Our task is to find, among 16 crystals that contain silicon, a crystal whose Debye temperature is 582.0 K, within 10.0 K. Each candidate is calculated in turn with MACE-MPA-0, using MACE. The volume per atom of each candidate is known from earlier calculations and is listed below.

```
candidate           volume per atom (Å³)
Cu4SiSnTe6 (Cm)                   28.121
MgCdSi4Sn2O12 (C2)                12.716
Mg2SiSnN4 (Aem2)                  12.622
Ti3Co3Si2Ge (P-6)                 13.229
HfCd4SiO8 (P2/m)                  12.464
Ru4Si3Ge (R3)                     13.554
Si2N2O (Cmc2_1)                   12.196
Cr2AlSi (P6_3/mmc)                12.422
NbCrSiC (Pmm2)                    12.187
PdIr3SiGe (Pmma)                  14.507
HfSiO4 (I4_1/amd)                 11.003
HfTa3Si3Ge (Pm)                   15.907
Mg2HfSiO6 (R3)                    10.265
CoIrSiGe (Pmn2_1)                 14.003
TiSi2GeO8 (C2)                    16.705
TiPtSi2 (Pmn2_1)                  14.336
```

For crystals that contain silicon, earlier results suggest that volume per atom and Debye temperature mostly move in opposite directions. A candidate with a larger volume per atom is therefore likely to have a lower Debye temperature, and we choose accordingly. Our first candidate, TiSi2GeO8, has a Debye temperature of 410.7 K. We fall short of the target, so the next candidate is Si2N2O, with a smaller volume per atom of 12.196 Å³. Its result is 836.1 K. A linear estimate from the last two results points to a volume per atom of about 14.889 Å³. Of those left, PdIr3SiGe is nearest at 14.507 Å³. It gives 290.6 K. Joining the last two results by a straight line, we expect the target at a volume per atom near 13.272 Å³. The closest remaining candidate is Ti3Co3Si2Ge (13.229 Å³), which gives 488.4 K. The last two results, joined by a straight line, reach the target at a volume per atom of roughly 12.624 Å³. Mg2SiSnN4, with 12.622 Å³, is the nearest candidate left, and its result is 576.6 K. This value is within the tolerance, so this crystal is the one we wanted.